**AlInO3 (R32): lattice parameter c against share of Al replaced by Ga**

Task: find the share of Al replaced by Ga at which the lattice parameter c of AlInO3 (R32) reaches 13.8603 Å, within 0.0200 Å. Calculations with MACE-MPA-0 in MACE. Runs are available only at 0, 25, 50, 75 and 100 %.

The first calculation, at 75 %, gives 14.0128 Å. Value too high. Probe at 25 % to find the direction: 13.8479 Å. This is within the tolerance around the target of 13.8603 Å, so the search ends here after two runs.